For 10 crystals of 5 elements, the formation energy is calculated with SOGGA in VASP 6.6.1, candidate by candidate, until one reaches -0.314 eV/atom within 0.040 eV/atom.

The mean atomic mass of each candidate is already known and is listed below.

| candidate | structure | mean atomic mass (u) |
|---|---|---|
| In3AgSbAsSe2 | Pm | 101 |
| Cu2HgSnSe2S2 | Fmm2 | 84 |
| LiCuHgPbTe4 | I-4 | 124 |
| BaSrScBiO6 | R3 | 57 |
| GaInCuAgSe4 | I-4 | 84 |
| In3AgSbAsSe2 | Pmm2 | 101 |
| Cu2HgSnSeS3 | Cm | 78 |
| Ba2Ca2BiPS | I4mm | 90 |
| CdCu4HgSn2Te8 | Amm2 | 114 |
| CaMgGaAgSe4 | I-4 | 70 |

In crystals of 5 elements, the formation energy is mostly higher when the mean atomic mass is higher, as earlier results show. The search uses this trend to pick candidates.

1. The search starts with BaSrScBiO6, which gives -2.495 eV/atom.
2. Since the value is below the target, a crystal with a higher mean atomic mass is chosen next. This is CdCu4HgSn2Te8, at 114 u, and it gives -0.112 eV/atom.
3. The result lies above the target. Next is In3AgSbAsSe2 (Pm), whose mean atomic mass of 101 u is lower, and the calculation gives -0.182 eV/atom.
4. Linear estimate from the last two results: a mean atomic mass of about 76 u. Nearest candidate left: Cu2HgSnSeS3, with 78 u, giving -0.295 eV/atom.

The result is close enough to the target, and the search stops at this crystal.